### Which of the films that contain aluminium has the wanted electron affinity

There are 11 films that contain aluminium to choose from. We want one whose electron affinity is 3.1 eV, within 0.1 eV, and we calculate one candidate at a time with PBE in GPAW.

Before we begin, it helps to see what is known. Earlier calculations give the following band gaps for the candidates.

| candidate | crystal structure | film | band gap (eV) |
|---|---|---|---|
| Al2GaAs2P(100) | I-4m2 | 4.0 Å | 1.880 |
| AlP(110) | zinc blende | 7.8 Å | 1.429 |
| AlGa2Sb3(11-20) | P3m1 | 4.4 Å | 1.107 |
| Al3InP4(11-20) | P3m1 | 4.0 Å | 2.151 |
| AlCuO2(11-20) | P6_3/mmc | 5.8 Å | 1.529 |
| YAlO3(11-20) | R-3c | 10.6 Å | 4.012 |
| AlGa2SbAs2(100) | Imm2 | 8.4 Å | 0.740 |
| AlInSbP(11-20) | P3m1 | 6.4 Å | 0.341 |
| Al4SiO8(001) | C2/m | 14.8 Å | 2.572 |
| Al4SbAsP2(010) | Cm | 10.1 Å | 0.704 |
| AlN(10-10) | wurtzite | 10.9 Å | 2.624 |

Among films that contain aluminium, a larger band gap has mostly gone with a smaller electron affinity in earlier results. This helps us decide which candidate to try. We begin with AlGa2SbAs2(100). Its electron affinity comes out as 4.1 eV. We are above the target, so the next crystal should have a larger band gap. Al3InP4(11-20) fits, with 2.151 eV, and gives 3.7 eV. Too high. To bring the value down, we move to a larger band gap. The next candidate is AlN(10-10) with 2.624 eV, and it gives 3.0 eV. We are now within the tolerance, so this is the crystal the search was meant to find.